Among 12 crystals that contain copper, one with a Grüneisen parameter of 2.05 is sought, within 0.07. The Grüneisen parameter comes from PBEsol runs in VASP 6.6.1, one candidate after the other. Each candidate's formation energy is already known from earlier calculations, as listed below.

| candidate | formation energy (eV/atom) |
|---|---|
| YCuO2 (R-3m) | -2.4498 |
| Y3Cu2Au (P-3m1) | -0.4396 |
| Mg4Cu4Sn3Sb (P-43m) | -0.2322 |
| MgCuSb (half-Heusler) | -0.2889 |
| AlCu (R-3m) | -0.1169 |
| Cu4I3Cl (P-43m) | -0.2984 |
| K3Cu3P2 (R-3m) | -0.3092 |
| Cu3Ir (Cu3Au type) | 0.1285 |
| Sc2GaCu3O6 (C2/m) | -2.0658 |
| CuInS2 (R-3m) | -0.3654 |
| Al3Cu (Cmmm) | -0.0475 |
| Li2CuGe (F-43m) | -0.3358 |

Earlier results for crystals that contain copper suggest that a higher formation energy usually comes with a larger Grüneisen parameter. The search uses this.

1. For CuInS2, the first candidate, the Grüneisen parameter comes out as 0.29.
2. Since the value is too low, Cu3Ir is tried next for its higher formation energy of 0.1285 eV/atom. It gives 2.08.

A match. Search finished after two runs.